# The minimum direct gap of crystals that contain silver: a search for a wanted value

Among 12 crystals that contain silver, we look for one whose minimum direct gap is 2.1 eV, to within 0.1 eV. Each candidate is calculated separately with PBE, using ABINIT. The crystal structures used here had been relaxed beforehand with PBEsol.

Each candidate comes with a known mean atomic mass, listed here.

```
candidate    structure  mean atomic mass (u)
TaNbAg2O6        Fm-3m                    59
Cs2InAgCl6       Fm-3m                    70
Ba2LaAg5Te6       C2/m                   123
BaAg2GeS4        I-42m                    69
AgH2ClO           Cmcm                    32
AlAgO2        P6_3/mmc                    42
ScAgO2        P6_3/mmc                    46
Ag5PS4Cl2         Amm2                    64
K2TlAgF6         Fm-3m                    50
AgAu3O2           R-3m                   122
CuAgCl2          P-4m2                    61
LiAg2BrCl2        P3m1                    62
```

To choose among the candidates, we use a trend seen in earlier results for crystals that contain silver: those with a higher mean atomic mass mostly show a smaller minimum direct gap.

1. We start the search with BaAg2GeS4 and obtain 1.0 eV.
2. The result is below the target. We therefore choose a candidate with a lower mean atomic mass, namely AgH2ClO at 32 u, and obtain 2.1 eV.

This crystal is the one we were looking for, so the search ends here.